For Ni3IrSi4 (Cc), we search for the strain along [001] under uniaxial stress that brings the mean nearest-neighbour distance to 2.297 Å within 0.001 Å. Each run is an r2SCAN calculation in VASP. The choice is limited to -0.8, 0, +0.8 and +1.6 %. Runs at other settings are not possible.

The first run, at 0 %, gives 2.300 Å.

The result so far is too high, and stretching a crystal usually moves its atoms apart. On that basis the search continues with −0.8 %, which returns 2.297 Å.

This meets the target of 2.297 Å within the tolerance, so no further runs are needed.